Looking through crystals that contain scandium for the required maximum zone-centre phonon frequency without LO shift

I have 11 crystals that contain scandium to choose from, and I want one with a maximum zone-centre phonon frequency without LO shift of 872.9 cm⁻¹ within 30.0 cm⁻¹. I compute the maximum zone-centre phonon frequency without LO shift for one candidate at a time, with LDA in CP2K.

The candidates are listed below with their known values of mean atomic mass.

```
candidate    structure  mean atomic mass (u)
ScIn3N4          P-43m                 55.68
ScB2N3        P6_3/mcm                 18.10
KScTe2            R-3m                 84.81
Sc2AlGaO6           Cm                 28.26
Sc2InN3          P-3m1                 41.13
ScNO4         I4_1/amd                 20.49
ScN        zinc blende                 29.48
ScAl2InN4          I-4                 33.72
Sc4GeTe7         P-3m1                 95.47
ScGaGeTe4          R3m                 99.67
YSc2N3            Immm                 36.81
```

Among crystals that contain scandium, earlier results show that a higher mean atomic mass mostly goes with a lower maximum zone-centre phonon frequency without LO shift. I let this guide which candidate to try.

Starting with ScB2N3, I get 1251.6 cm⁻¹ for the maximum zone-centre phonon frequency without LO shift.

The value is above the target. I therefore chose ScIn3N4, with its higher mean atomic mass of 55.68 u, and got 623.8 cm⁻¹.

From a linear estimate over the last two runs, the mean atomic mass should be about 40.77 u. The closest remaining candidate is Sc2InN3 at 41.13 u, which gives 630.4 cm⁻¹.

The value is below the target. I therefore chose ScNO4, with its lower mean atomic mass of 20.49 u, and got 940.1 cm⁻¹.

A straight line through the last two results puts the target at a mean atomic mass of about 24.97 u. Of the remaining candidates, Sc2AlGaO6 comes nearest (28.26 u), and it gives 779.6 cm⁻¹.

At this stage I have no further candidate to try. According to my results and the rule behind the search, the mean atomic mass of the wanted crystal should be between 20.49 u and 28.26 u, and none of the untried crystals lies there. The closest I reached was 940.1 cm⁻¹, for ScNO4.